The search covers 10 crystals that contain selenium, and ends when a candidate with an elastic constant C13 of 15 GPa, within 1 GPa, is found. Each PBE+D3(BJ) calculation is done in VASP. Earlier calculations give the following formation energy for the candidates:

| candidate | formation energy (eV/atom) |
|---|---|
| SiSeS (P3m1) | -0.509 |
| ZrHfSe3S (P3m1) | -1.421 |
| Ga2SeS (P6_3mc) | -0.629 |
| GeSn3Se4S4 (P3m1) | -0.370 |
| Hf3SeS5 (P3m1) | -1.635 |
| Zr2HfSeS5 (P3m1) | -1.618 |
| BeCdSeS (P3m1) | -0.576 |
| ZrHfSe4 (P-3m1) | -1.340 |
| Bi2Te2Se (R-3m) | -0.305 |
| GaInSe2 (P-3m1) | -0.491 |

Candidates are picked using a trend seen in earlier results for crystals that contain selenium, where a higher formation energy mostly goes with a higher elastic constant C13.

Bi2Te2Se is tried first and gives 26 GPa. This is too high, so a crystal with a lower formation energy is tried next: Ga2SeS, whose formation energy is -0.629 eV/atom. It gives 10 GPa. A linear estimate from the last two results points to a formation energy of roughly -0.528 eV/atom. The closest remaining candidate is SiSeS, at -0.509 eV/atom, which gives 9 GPa. SiSeS goes against the expected trend, moving the result away from the target. Other factors besides the formation energy must matter. As the result is too low, the search moves to a higher formation energy, choosing GeSn3Se4S4 (-0.370 eV/atom). This gives 15 GPa. This is the crystal being sought, so the search ends here.